Finding the biaxial strain in the (0001) plane at which SiGe6Sn5 (P31m) reaches a chosen volume per atom

The aim here is to find the biaxial strain in the (0001) plane at which the volume per atom of SiGe6Sn5 (P31m) reaches 29.422 Å³, within 0.070 Å³. This is done with calculations using PET-OMat-S in UPET. Only a fixed set of settings is available for the runs, namely -1, 0, +1 and +2 %.

The search starts at 0 %, where the result is 28.425 Å³. At this stage the value is too low. Since stretching a crystal usually gives it more volume, the search moved to +2 %, and the calculation there gave 29.398 Å³. This result is close enough to the target of 29.422 Å³, and the search stops after two runs.